Which of 8 crystals of space group P4/mmm has a maximum zone-centre phonon frequency without LO shift of 168 cm⁻¹, within 3 cm⁻¹? The maximum zone-centre phonon frequency without LO shift is calculated with PBEsol in VASP, one candidate at a time. Each candidate's mean nearest-neighbour distance is already known from earlier calculations, as listed below.

```
candidate  mean nearest-neighbour distance (Å)
Ta3AlRu2                                2.7344
TaGa                                    2.8129
BaPd2Bi2                                2.9449
InCuAg2                                 2.8027
NiIr3                                   2.6062
NiAg                                    2.6574
TaPd                                    2.7834
CdPt                                    2.8369
```

Earlier results for crystals of space group P4/mmm suggest that a larger mean nearest-neighbour distance usually comes with a lower maximum zone-centre phonon frequency without LO shift. The search uses this.

The first candidate is TaGa, with a maximum zone-centre phonon frequency without LO shift of 229 cm⁻¹. Above the target. BaPd2Bi2 has a larger mean nearest-neighbour distance, 2.9449 Å, and gives 167 cm⁻¹. This crystal meets the target of 168 cm⁻¹, and the search ends after two runs.